The aim is to find the pressure that brings the volume per atom of TaNbC2 (P-6m2) to 10.862 Å³ within 0.030 Å³. We calculate this with SCAN in GPAW. We compute this quantity only at 0, 5, 10 and 20 GPa.

Starting at 20 GPa, we obtain a value of 10.444 Å³. The value so far is too low. Since pressure lowers the volume per atom, the next run uses 5 GPa, which gives 10.866 Å³. With 10.866 Å³ at 5 GPa, the result matches the target of 10.862 Å³, and the search takes two runs. The runs, interpolated, reach precisely 10.862 Å³ at approximately 5.14 GPa.